Mean nearest-neighbour distance across crystals that contain carbon: searching for a target value

We have 11 crystals that contain carbon and want the one whose mean nearest-neighbour distance is 2.5170 Å, give or take 0.0300 Å. Each candidate is calculated separately with r2SCAN in GPAW 26.7.0.

The table below gives the known mean atomic mass of each candidate.

| candidate | structure | mean atomic mass (u) |
|---|---|---|
| K2MgC2O6 | R-3m | 20 |
| NbVC2 | P-6 | 42 |
| Ta4AlC3 | P6_3/mmc | 98 |
| Si6GeSn2C3 | Cm | 43 |
| BaCO3 | R3m | 39 |
| Zr6C5N | P-3m1 | 52 |
| Ca3Hf3Pb2C2 | P-4m2 | 109 |
| Ta2VC3 | I4/mmm | 75 |
| TiMoC2 | R-3m | 42 |
| Si2Ge3Pb2C | Pmm2 | 88 |
| TaRuCN | P4/mmm | 77 |

Looking at earlier results for crystals that contain carbon, the ones with a higher mean atomic mass mostly show a larger mean nearest-neighbour distance, so the mean atomic mass serves as a guide in the choice.

First up is K2MgC2O6, with a mean nearest-neighbour distance of 1.6241 Å. We are below the target, so I chose Ca3Hf3Pb2C2, which has a higher mean atomic mass (109 u). The calculation gives 2.5140 Å. So this crystal is the one, found after two runs.